Target density for Ta3NbC4 (Pm-3m): scan of biaxial strain in the (001) plane

Calculations with SevenNet-l3i5 in SevenNet determine the biaxial strain in the (001) plane that brings the density of Ta3NbC4 (Pm-3m) to 12.12 g/cm³ within 0.02 g/cm³. Runs are possible only at 0, +0.8, +1.6 and +2.4 %.

Starting at 0 %, the result is 12.57 g/cm³. Current value: too high. Because stretching a crystal usually lowers its density, the search moves to +0.8 % and obtains 12.42 g/cm³. A straight line through the last two results points to about +2.40 %. The nearest setting, +2.4 %, gives 12.11 g/cm³. The search is complete after three runs, as this result lies within tolerance.